**Search among crystals that contain lithium for a chosen density**

Among 11 crystals that contain lithium, which has a density of 0.9 g/cm³, within 0.1 g/cm³? To find out, we calculated the density of one candidate at a time with PBE+D3(BJ) in VASP.

Before the search, the mean atomic mass of each candidate was already available. It is listed below.

```
candidate     structure  mean atomic mass (u)
LiF           rock salt                 12.97
LiSe6            P6/mmm                 68.68
LiC                Immm                  9.48
Li2Se      antifluorite                 30.95
LiNbO3              R3c                 29.57
LiH           rock salt                  3.97
LiGa              Fd-3m                 38.33
LiNbO3              R-3                 29.57
LiSe2             P-3m1                 54.96
Li3HS             Pm-3m                 10.78
LiB8             P6/mmm                 10.38
```

Among crystals that contain lithium, a higher mean atomic mass mostly goes with a higher density, according to earlier results. This guides which candidate to try next.

The search begins with LiNbO3 (R-3). Its density is 4.5 g/cm³.

This is above the target, so we turned to LiH, whose mean atomic mass of 3.97 u is lower. Its result is 0.9 g/cm³.

That matches the target of 0.9 g/cm³, so this is the crystal sought, found after two runs.